# Finding the biaxial strain in the (0001) plane that gives Hf3Se2S4 (P-3m1) a target volume per atom

Using CP2K 2026.2 at the rev-vdW-DF2 level, we search for the biaxial strain in the (0001) plane that brings the volume per atom of Hf3Se2S4 (P-3m1) to 22.9 Å³ within 0.1 Å³. The accessible settings are limited to -1, 0, +1 and +2 %.

A first calculation at +2 % returns 23.6 Å³. The value so far is too high. Since stretching a crystal usually gives it more volume, the next run uses +1 % and gives 23.3 Å³. A straight line through the last two runs reaches the target near -0.3 %. The nearest available setting, 0 %, gives 22.9 Å³. This value is within the tolerance, and the search stops here after three runs.